Which of 10 films with (10-10) faces that contain nitrogen has an electron affinity of 4.9 eV, within 0.1 eV? The electron affinity is calculated with HSE06 in VASP, one candidate at a time. Relaxation of the crystal structures was done first, with PBE.

From earlier calculations, the candidates have the following values of band gap:

| candidate | crystal structure | film | band gap (eV) |
|---|---|---|---|
| InN(10-10) | wurtzite | 12.4 Å | 0.849 |
| Sc2InN3(10-10) | P-3m1 | 11.3 Å | 0.853 |
| Sc2AlN3(10-10) | – | 8 Å, Sc at the surface | 1.607 |
| Sc2GaN3(10-10) | P-3m1 | 10.9 Å | 1.961 |
| ScAl2N3(10-10) | P-3m1 | 9.1 Å | 2.216 |
| ScAlN2(10-10) | R-3m | 4.4 Å | 1.016 |
| Y2Sc4Al3N9(10-10) | – | 8 Å, Y at the surface | 1.120 |
| B6As2PN3(10-10) | P31m | 13.4 Å | 0.973 |
| AlN(10-10) | wurtzite | 8.1 Å | 3.700 |
| Lu2Sc4Al3N9(10-10) | – | 8 Å, Lu at the surface | 1.225 |

Earlier results for films with (10-10) faces that contain nitrogen show that those with a larger band gap mostly have a smaller electron affinity. This guides the choice among the candidates.

1. Starting with B6As2PN3(10-10), the result is 3.6 eV.
2. The result is too low. A crystal with a smaller band gap follows, InN(10-10) at 0.849 eV, and gives 4.9 eV.

The result lies within the tolerance, so this crystal is the one sought. The search took two runs.